**Screening crystals that contain scandium for a given density**

We search 10 crystals that contain scandium for a density of 5.225 g/cm³, allowing 0.100 g/cm³. The density of each candidate is computed separately with PBEsol in VASP. For every candidate, the mean atomic mass is known beforehand and given below.

```
candidate       structure  mean atomic mass (u)
YSc2In2N5            C2/m                  47.8
ScInC3N6               Cm                  25.4
YSc6N7               C2/m                  32.6
ScAl2In3N6             C2                  44.0
Sc2GeSnO7              Cm                  35.7
LaScIn2O6           P-3m1                  51.0
Mg3Sc2Al3InO12         Cm                  26.2
YScGaAu             F-43m                 100.1
ScAl3B2N6              Cm                  19.3
Y2Sc2Ga2InN7         Imm2                  44.3
```

Candidates are chosen using a trend seen in earlier results for crystals that contain scandium. Those with a higher mean atomic mass mostly show a higher density.

We begin with Mg3Sc2Al3InO12, which gives 3.986 g/cm³.

To raise the value, the next candidate has a higher mean atomic mass. This is ScAl2In3N6 at 44.0 u, giving 6.625 g/cm³.

Linear estimate from the last two results: a mean atomic mass of about 34.6 u. The nearest remaining candidate, Sc2GeSnO7 at 35.7 u, gives 4.457 g/cm³.

Status: no match found. The rule guiding the search, together with the results so far, puts the required mean atomic mass between 35.7 u and 44.0 u. None of the candidates not yet computed lies there. Closest result: Sc2GeSnO7, with 4.457 g/cm³.